Locating a desired bulk modulus among crystals that contain oxygen

To find which of 11 crystals that contain oxygen has a bulk modulus of 225 GPa within 3 GPa, I calculated the candidates one by one using the unnamed plane-wave code at the PBE level.

Earlier calculations provide the following values of the shortest interatomic distance for the candidates.

```
candidate         structure  shortest distance (Å)
HfSiO4             I4_1/amd                  1.638
BeO                wurtzite                  1.656
InGaZnO4                R3m                  1.938
BaZrO3     cubic perovskite                  2.114
CoPtO2                 R-3m                  1.913
LaAlO3     cubic perovskite                  1.906
SrVO3      cubic perovskite                  1.929
MgAl2O4              spinel                  1.938
RuO2                 rutile                  1.955
Ga2O3              corundum                  1.952
BaSnO3     cubic perovskite                  2.088
```

Earlier results for crystals that contain oxygen show that those with a larger shortest interatomic distance mostly have a lower bulk modulus, and I used this to guide the choice.

I began with BaZrO3, which gave 150 GPa. As the result was below the target, the next candidate needed a smaller shortest interatomic distance. CoPtO2, with 1.913 Å, gave 226 GPa. That places the crystal within the tolerance, and the search among the candidates ended there.